Finding the biaxial strain in the (0001) plane that gives Ni3Se2 (R32) a target volume per atom

Using CHGNet 0.3.0 in the chgnet package, I searched for the biaxial strain in the (0001) plane that gives Ni3Se2 (R32) a volume per atom of 15.15 Å³, within 0.01 Å³. I can give results for -1.5, -1, -0.5 and 0 % only, since these are the settings at which runs are possible.

I start at 0 %, which gives 15.21 Å³.

The value so far is too high. Since stretching a crystal usually gives it more volume, I moved to -1 %, which gave 15.12 Å³.

A linear estimate gives about -0.67 %. The nearest setting to that is -0.5 %, where the result is 15.15 Å³.

It meets the target of 15.15 Å³ within the tolerance, so I made no further runs.